### Locating the shear strain between [11-20] and [0001] at which PtS2 (CdI2 type) reaches a set minimum direct gap

Using FLEUR with LDA, we vary the shear strain between [11-20] and [0001] for PtS2 (CdI2 type) until its minimum direct gap comes to 0.64 eV, within 0.01 eV. The crystal structures had been relaxed with HSE06+D3 before these calculations. Only the settings 0, +2.25, +4.5 and +6.75 % can be computed, and the search is restricted to them.

We start at 0 % and obtain 0.79 eV. Run one was made at the edge of the available settings. Its value was too high, which leaves settings on one side only. Setting +4.5 % comes next and gives 0.67 eV.

The last step went the right way but not far enough, so we continue to +6.75 %. It gives 0.62 eV. Neither +4.5 % nor +6.75 % meets the tolerance, although the target of 0.64 eV lies between their results and the two settings are neighbours. The closest result is 0.62 eV, from +6.75 %. Drawing a straight line between both results gives about +5.8 % for the target.